This search varies the pressure for WMoO6 (P2_1/m) until its lattice parameter a comes within 0.0070 Å of 6.5252 Å. Each run uses PBEsol in SIESTA. Runs are possible only at 0, 4, 8 and 12 GPa.

At 12 GPa, the first result is 6.4869 Å. The value so far is too low. Since pressure usually shortens the lattice parameters, the next run uses 4 GPa. It gives 6.5707 Å. A linear estimate places the target at about 8.3 GPa. Since 8 GPa is the nearest available setting, the next run uses it and gives 6.5256 Å. With this result inside the tolerance, the search ends. It takes three runs in all.